For HfO2 (Pca2_1), which strain along [100] under uniaxial stress gives a minimum direct gap of 4.486 eV, within 0.005 eV? We answer this with calculations in CP2K 2026.2, using PBEsol. Calculations can be run only at the following settings: -2, -1, 0, +1 and +2 %.

We begin at 0 %, which gives 4.541 eV. The result exceeds the target, but it does not tell us which way to go. A second run at +1 % gives 4.513 eV. The last two points, joined by a straight line, reach the target at about +2.0 %. The closest available setting, +2 %, gives 4.483 eV. The result falls within the tolerance, so no further runs are needed. In all, three runs were made.